Our goal is a band gap of 4.053 eV, within 0.100 eV, among 10 crystals that contain tin. We run r2SCAN+D3(BJ) in GPAW on one candidate at a time. The geometries come from an earlier relaxation with PBE.

The table below lists the mean atomic mass of each candidate, which is already known.

| candidate | structure | mean atomic mass (u) |
|---|---|---|
| Li2SnPb | Heusler | 84.9 |
| SiGeSnO6 | P1 | 35.0 |
| Cu7Ag2Sn2Sb | P3m1 | 85.0 |
| Cs2SnI5Cl | I4mm | 117.2 |
| LaSn3 | Cu3Au type | 123.8 |
| CsKSnH6O6 | R3 | 26.2 |
| ZnSnCl6 | R-3 | 49.6 |
| CuAgSnBi | Pmm2 | 124.8 |
| MgSnN2 | P-4m2 | 42.8 |
| Ge2SnO6 | C2 | 40.0 |

Within crystals that contain tin, earlier results link the two properties. Crystals with a higher mean atomic mass mostly have a smaller band gap, and we pick the next candidate with this in mind. First we calculate Li2SnPb and get 0.000 eV. Too low. We pick SiGeSnO6, whose mean atomic mass is lower at 35.0 u, and obtain 3.489 eV. Fitting a straight line to the last two results gives a mean atomic mass of about 26.9 u. The best match left is CsKSnH6O6 (26.2 u), which comes out at 4.043 eV. This is the crystal we were looking for, so the search stops here.